Which of 10 sheets that contain iodine has a band gap of 2.10 eV, within 0.10 eV? The band gap is calculated for one candidate at a time, with PBE+D3(BJ) in GPAW 26.7.0.

We already have the mean nearest-neighbour distance of each candidate from earlier calculations. They are listed below.

| candidate | form | mean nearest-neighbour distance (Å) |
|---|---|---|
| Bi2I5Br | single layer | 3.0218 |
| AlCuI4 | single layer | 2.7624 |
| AuI | single layer | 2.6684 |
| AsI3 | 2 layers | 2.8699 |
| Hg2PI | single layer | 2.6210 |
| BiSbI6 | 3 layers | 3.0429 |
| CdI2 | parallel, I over I | 2.9998 |
| AgI | 2 layers | 2.8974 |
| YCI | 2 layers | 2.2446 |
| YSbI6 | single layer | 3.0236 |

Earlier results for sheets that contain iodine show that a larger mean nearest-neighbour distance mostly goes with a larger band gap. We use this to choose.

Start with AlCuI4. The result is 0.54 eV. This is too low, so we need a larger mean nearest-neighbour distance. BiSbI6 has 3.0429 Å. Its result is 2.18 eV. The result meets 2.10 eV. This is the crystal we sought, found after two runs.